The question is which of 10 crystals of space group Pmm2 has a band gap of 1.9 eV, within 0.1 eV. The band gap is calculated with PBE in CP2K 2026.2, one candidate at a time. The crystal structures used in these calculations had previously been relaxed with rVV10.

Each candidate's mean atomic mass, which is known in advance, appears in the following table.

```json
[
  {"candidate": "TaSn2BiO6", "mean atomic mass (u)": 72},
  {"candidate": "LaTaPb2O6", "mean atomic mass (u)": 83},
  {"candidate": "TiNbMo2Te8", "mean atomic mass (u)": 113},
  {"candidate": "TiWMo2Te8", "mean atomic mass (u)": 120},
  {"candidate": "Sr2TaBiO6", "mean atomic mass (u)": 66},
  {"candidate": "Ba2TaBiO6", "mean atomic mass (u)": 76},
  {"candidate": "TaFePb2O6", "mean atomic mass (u)": 75},
  {"candidate": "ScTaPb2O6", "mean atomic mass (u)": 74},
  {"candidate": "TiPtMo2Te8", "mean atomic mass (u)": 121},
  {"candidate": "TiReMo2Te8", "mean atomic mass (u)": 121}
]
```

For crystals of space group Pmm2, earlier calculations indicate that the band gap is mostly smaller where the mean atomic mass is higher. The search made use of this. A calculation for ScTaPb2O6, the first candidate, yields 2.5 eV. This is too high, so a crystal with a higher mean atomic mass is taken next: LaTaPb2O6, with a mean atomic mass of 83 u. It gives 1.8 eV. Its result meets the target of 1.9 eV within the tolerance, which identifies it as the crystal sought.